**A screen of crystals of space group P-3m1 by Fermi velocity**

Which of 10 crystals of space group P-3m1 has a Fermi velocity of 3.202 ×10⁵ m/s, within 0.200 ×10⁵ m/s? The Fermi velocity is calculated for one candidate at a time, with r2SCAN in GPAW. These calculations start from structures that had already been relaxed with PBE.

Already available for all candidates is the mean atomic mass, shown in the table.

```
candidate  mean atomic mass (u)
ZrMoN2                    53.80
MnCrSe2                   66.22
ZnNiBi2                  135.51
FeMoP2                    53.44
HfMoN2                    75.61
NiRuBi2                  144.43
TiCrS2                    41.00
CuAu2                    152.50
NiPdBi2                  145.77
ZnPtSn2                  124.47
```

Among crystals of space group P-3m1, a higher mean atomic mass mostly goes with a higher Fermi velocity, according to earlier results. The search uses this to choose the next candidate.

We start with HfMoN2, which gives 3.946 ×10⁵ m/s. Since the value is too high, we turn to ZrMoN2, with a lower mean atomic mass of 53.80 u. The result is 3.588 ×10⁵ m/s. This is too high, so a crystal with a lower mean atomic mass is tried next: FeMoP2, whose mean atomic mass is 53.44 u. It gives 3.140 ×10⁵ m/s. With this result, the search has found its crystal after three runs.